This section reports on a search for the pressure at which HgI (I4/mmm) attains a volume per atom of 33.0 Å³, with a tolerance of 0.2 Å³. All runs use MACE-MPA-0+D3(BJ) in MACE. Calculations can be carried out only at the following settings: 0, 0.5, 1 and 2 GPa.

The initial run was made at 1 GPa and produced 34.3 Å³. It is established that pressure lowers the volume per atom. Given that the value so far is too high, the next setting to examine is 2 GPa, and its result is 33.0 Å³. The tolerance is met, and the search is accordingly closed.